Target: a density of 4.70 g/cm³ for LaVO4 (I4_1/amd), to within 0.01 g/cm³. Variable: pressure. Calculations: TPSS, VASP. Calculations are available only at 0, 1.5, 3 and 4.5 GPa.

The first run, at 0 GPa, gives 4.54 g/cm³. It is known that pressure raises the density. As the value so far is too low, the search continued with 1.5 GPa. The result was 4.61 g/cm³. The straight line through the previous two results meets the target at roughly 3.4 GPa, so the next run is at 3 GPa, the closest setting available. It gives 4.67 g/cm³. A further step in the same direction, to 4.5 GPa, gives 4.72 g/cm³. No available setting reaches 4.70 g/cm³ within the tolerance. The two results that enclose it come from the neighbouring settings 3 GPa and 4.5 GPa. 4.5 GPa is the closer one, with 4.72 g/cm³. Linear interpolation places the target at about 3.9 GPa.